Locating the thickness of a film with (110) faces at which In2AsP (I-42d) reached the desired band gap

In this section, the thickness of a film with (110) faces was sought at which the band gap of In2AsP (I-42d) reached 1.16 eV to within 0.05 eV. The runs were made with r2SCAN in the unnamed plane-wave code. Calculations could be performed at 4.3, 8.6, 12.9 and 17.2 Å, and at these settings alone.

At 8.6 Å, the first calculation yielded 1.38 eV. As the result lay above the target and the direction was not yet known, a second run was made at 17.2 Å. This gave 1.02 eV. With the target between the values at 8.6 Å and 17.2 Å, the search continued at 12.9 Å, in between, where it gave 1.15 eV. It fell within the tolerance, so the search stopped at this point.